Which of 11 crystals of space group P4/nmm that contain germanium has a minimum optical phonon frequency of 95 cm⁻¹, within 2 cm⁻¹? The minimum optical phonon frequency is calculated with PET-OMat-S in UPET, one candidate at a time. Known bulk moduli of the candidates, from earlier calculations:

| candidate | bulk modulus (GPa) |
|---|---|
| NaZnGe | 33.6 |
| ZrAgGe2 | 96.7 |
| LiAlGe | 39.6 |
| MnZnGe | 107.3 |
| CoPdGe | 157.0 |
| ThPt2Ge2 | 143.3 |
| AlFe2Co4Ge | 188.4 |
| WSiGe | 176.8 |
| EuPd2Ge2 | 89.7 |
| VSiGe | 143.5 |
| ZrNiGe2 | 115.0 |

In earlier results for crystals of space group P4/nmm that contain germanium, bulk moduli and minimum optical phonon frequencies mostly rise together, a higher bulk modulus going with a higher minimum optical phonon frequency. This guides the choice.

ZrAgGe2 comes first and yields 73 cm⁻¹. Too low, hence ThPt2Ge2, with bulk modulus 143.3 GPa, which is higher. It gives 19 cm⁻¹. Against the rule of thumb, ThPt2Ge2 lands further from the target. Bulk modulus alone does not decide, and the search goes on. Since the value falls short of the target, the next candidate is WSiGe, whose bulk modulus is higher at 176.8 GPa. Its result is 116 cm⁻¹. A linear estimate places the target near a bulk modulus of 169.5 GPa. Of the remaining candidates, CoPdGe (157.0 GPa) is closest and yields 94 cm⁻¹. This matches 95 cm⁻¹ within the tolerance, so this crystal is the one looked for.